**Ni3Sn4 (C2/m): the pressure that gives the wanted lattice parameter b**

For Ni3Sn4 (C2/m), the pressure giving a lattice parameter b of 3.8749 Å (within 0.0080 Å) is determined by a series of LDA runs in CP2K. Calculations are available for 0, 5, 10, 15 and 20 GPa only.

Starting at 10 GPa, a value of 3.9056 Å is obtained. So far the value is too high. 20 GPa is tried next, since pressure usually shortens the lattice parameters. It gives 3.8374 Å. Linear estimation from the last two results gives about 14.5 GPa. At 15 GPa, the nearest setting available, 3.8694 Å is obtained. This result lies within the tolerance, so no further runs are made.